Which of 14 crystals that contain zinc has a minimum direct gap of 2.069 eV, within 0.080 eV? We calculate the minimum direct gap for one candidate at a time. Each run uses PBE in GPAW 26.7.0. The crystal structures were relaxed beforehand with PBEsol. For all candidates, the mean atomic mass is known in advance. It is listed below.

```
candidate    structure  mean atomic mass (u)
MgZnO2           I-42d                  30.4
ZnSe          wurtzite                  72.2
Zn2SiSnO6           R3                  37.4
Mg2ZnCdTe4          Pm                  92.1
ZnAl2GeN4           Pm                  31.0
ZnCdTe2           P3m1                 108.2
ZnCdTeSe          P3m1                  96.1
ZnCdSn2O6           R3                  51.1
Mg3ZnO4           Pmm2                  25.3
Zn3CdS4             Pm                  54.6
Mg3Zn2CdSe6       P3m1                  65.8
Zn2Al3GaO8        R-3m                  29.2
Mg2ZnCdS4           Pm                  44.3
Mg3ZnCd4Te8      I-4m2                 100.5
```

Earlier results for crystals that contain zinc show a trend. Those with a higher mean atomic mass mostly have a smaller minimum direct gap. We use this to choose the next candidate. First comes Mg3ZnCd4Te8. The calculated minimum direct gap is 1.292 eV. Too low. We move to a lower mean atomic mass and choose ZnSe (72.2 u). The result is 1.419 eV. This is too low. So we pick a crystal with a lower mean atomic mass: ZnCdSn2O6, with 51.1 u. It gives 1.393 eV. The result for ZnCdSn2O6 moved away from the target. This goes against the rule of thumb. So the mean atomic mass is not all that counts. We continue the search. We are below the target. Next is Mg3ZnO4, with a lower mean atomic mass of 25.3 u. Its result is 2.932 eV. A straight line through the last two results puts the target at a mean atomic mass of about 39.8 u. Of the remaining candidates, Zn2SiSnO6 comes nearest, with 37.4 u. It gives 2.532 eV. We are above the target. Next is Mg2ZnCdS4, with a higher mean atomic mass of 44.3 u. Its result is 2.126 eV. The value agrees with 2.069 eV within the tolerance. So this crystal is the one we wanted.